# Search over share of Ca replaced by Sr for a chosen lattice parameter a of Ca2ZnN2 (I4/mmm)

The question is which share of Ca replaced by Sr brings the lattice parameter a of Ca2ZnN2 (I4/mmm) to 3.758 Å, within 0.010 Å. Each run uses PET-OMAD-S in UPET. Available settings for runs: 0, 25, 50, 75 and 100 %, and none in between.

Run one: 0 %, with 3.542 Å. The first run sat at the edge of the settings and fell short. Only one side is left to try. 25 % comes next and yields 3.622 Å. On a straight line through the last two points, the target lies at about 68 %. A run at the nearest setting, 75 %, gives 3.762 Å. That is close enough to 3.758 Å, within tolerance, so no further run is made.

Every run described, listed in order:

| share replaced (%) | a (Å) |
|---|---|
| 0 | 3.542 |
| 25 | 3.622 |
| 75 | 3.762 |